At which pressure does the volume per atom of Zn2PH (P-6m2) come to 15.6 Å³, to within 0.1 Å³? This is answered here by PET-MAD-S 1.6 calculations using UPET. The available settings are restricted to 0, 2, 4 and 6 GPa.

The initial run is carried out at 0 GPa and gives 16.0 Å³. So far the value is too high. It is known that pressure lowers the volume per atom, and the search is therefore moved to 2 GPa, where 15.6 Å³ results. The target of 15.6 Å³ is thus reached within the tolerance, and the search ends here.